Tuning the volume per atom of WMoSiC (P3m1) by biaxial strain in the (0001) plane

This search seeks the biaxial strain in the (0001) plane for which WMoSiC (P3m1) has a volume per atom of 12.95 Å³, with a tolerance of 0.03 Å³. Each run is a PBE calculation performed in CP2K 2026.2. Within this study, a crystal can be evaluated at -2, -1, 0, +1 and +2 % only.

Starting at 0 %, one obtains 12.62 Å³.

The result up to this point is too low. Given that stretching a crystal usually gives it more volume, the setting +2 % is examined next. It gives 12.94 Å³. This is within the tolerance around the target, and no further runs are needed. The search required two runs in total.